Goal: the pressure that brings the lattice parameter a of InCu2Ag (F-43m) to 6.166 Å, within 0.006 Å. Each run is a calculation with PBEsol in Quantum ESPRESSO. Runs are possible only at the following settings: 0, 2, 4, 6 and 8 GPa.

The first run, at 0 GPa, gives 6.223 Å. So far the result is too high. It is known that pressure usually shortens the lattice parameters. That points to 2 GPa as the next setting, and it gives 6.192 Å. A linear estimate from the last two points puts the target near 3.7 GPa. I run at 4 GPa, the closest setting, and get 6.163 Å. The target of 6.166 Å is now met within the tolerance, so the search ends after three runs.